### Searching crystals that contain tantalum for a chosen band gap

Our goal is a band gap of 0.8 eV, within 0.1 eV, among 10 crystals that contain tantalum. We compute the band gap of one candidate after another with vdW-DF-C09 in SIESTA. The table lists the volume per atom of every candidate, taken from earlier calculations.

| candidate | structure | volume per atom (Å³) |
|---|---|---|
| TaNbN2 | P3m1 | 12.903 |
| Na2TaNbO6 | R3 | 11.897 |
| TaSnSe4 | P2/m | 24.577 |
| TaAl3 | I4/mmm | 15.764 |
| Li2TaNbO6 | R-3 | 10.636 |
| TaNb2SbO10 | Pm | 14.062 |
| TaNb2PO10 | Pm | 13.008 |
| TaPt2SnTe8 | P2/m | 27.646 |
| Sr2TiTaO6 | P4/mmm | 12.519 |
| TaSbO5 | Pm | 14.082 |

The choice follows a trend seen in earlier results for crystals that contain tantalum. Those with a larger volume per atom mostly have a smaller band gap.

Our first choice, TaSnSe4, yields 0.0 eV. That is too low, so we turn to a crystal with a smaller volume per atom: TaAl3, with 15.764 Å³. It gives 0.0 eV. The value is too low. Next comes Na2TaNbO6, whose volume per atom of 11.897 Å³ is smaller, and it gives 2.5 eV. The last two results, on a straight line, place the target at a volume per atom near 14.527 Å³. TaSbO5 lies closest with 14.082 Å³ and gives 0.6 eV. We fit a straight line to the last two results and read off a volume per atom of about 13.852 Å³. Next is TaNb2SbO10, whose volume per atom of 14.062 Å³ is closest. It gives 0.8 eV. That value matches the target, 0.8 eV, and the search ends after five runs.